For RbCl (rock salt), the aim is a lattice parameter a of 6.52 Å within 0.05 Å, reached by varying the share of Cl replaced by F. The runs use PBEsol in VASP. Calculations are available only at the settings 0, 25, 50, 75 and 100 %.

At 100 %, the initial run gives 5.61 Å. The value from the first run, made at the end of the available range, is too low. The search accordingly moves to the settings that remain on one side, beginning with 75 %, which gives 5.95 Å.

By a linear estimate through the last two points, the target lies at about 33 %. The next run therefore uses 25 % and gives 6.39 Å. Following a straight line through the two latest results leads to about 10 %. The nearest setting, 0 %, produces 6.55 Å. This satisfies the tolerance, which concludes the search.

The runs are summarized below in the sequence in which they were made.

| share replaced (%) | a (Å) |
|---|---|
| 100 | 5.61 |
| 75 | 5.95 |
| 25 | 6.39 |
| 0 | 6.55 |